The task: among 11 crystals that contain lead, find a crystal with a density of 10.3 g/cm³, within 0.2 g/cm³. UPET 0.3.1 with PET-OMAD-S calculates one candidate after another. For every candidate, we already know the mean atomic mass, listed here:

```json
[
  {"candidate": "Pb4Te2SeS (Cm)", "mean atomic mass (u)": 149},
  {"candidate": "Pb3TeSe2 (P2/m)", "mean atomic mass (u)": 151},
  {"candidate": "Ca4Au2PbBi (R-3m)", "mean atomic mass (u)": 121},
  {"candidate": "PdPb4 (Ccce)", "mean atomic mass (u)": 187},
  {"candidate": "CaLi2PbO4 (I-42m)", "mean atomic mass (u)": 41},
  {"candidate": "GePb2C (Pmn2_1)", "mean atomic mass (u)": 125},
  {"candidate": "Ge3Pb5C2 (I-4m2)", "mean atomic mass (u)": 128},
  {"candidate": "Mg4SiPb (P4/mmm)", "mean atomic mass (u)": 55},
  {"candidate": "PtPbTeSe (R3m)", "mean atomic mass (u)": 152},
  {"candidate": "PbTiO3 (I4/m)", "mean atomic mass (u)": 61},
  {"candidate": "CdPbTe2 (R-3m)", "mean atomic mass (u)": 144}
]
```

The choice follows a trend from earlier results for crystals that contain lead: those with a higher mean atomic mass mostly have a higher density.

1. A first calculation for Pb4Te2SeS yields 8.4 g/cm³.
2. This is too low, so the next candidate has a higher mean atomic mass: PdPb4, with 187 u. It gives 11.5 g/cm³.
3. A lower mean atomic mass should bring the value down, so we try PtPbTeSe (152 u) and find 10.4 g/cm³.

So the search ends here, with the crystal it looks for.